For WSe2 (single layer), we look for the biaxial strain in its plane that gives a maximum zone-centre phonon frequency without LO shift of 289.33 cm⁻¹ within 0.50 cm⁻¹. The maximum zone-centre phonon frequency without LO shift is calculated with PBE, using ABINIT. For this question, the set of allowed settings is fixed: 0, +1, +2 and +3 %.

Run 1 is at 0 % and gives 299.30 cm⁻¹. The result of the first run, made at the edge of the range of settings, was above the target. This leaves settings on one side only. Of these, +2 % is run next, with the result 293.07 cm⁻¹.

A straight line through the last two runs reaches the target at about +3.2 %. The nearest available setting is +3 %, and it gives 289.52 cm⁻¹. This result is within the tolerance, and the search ends after three runs.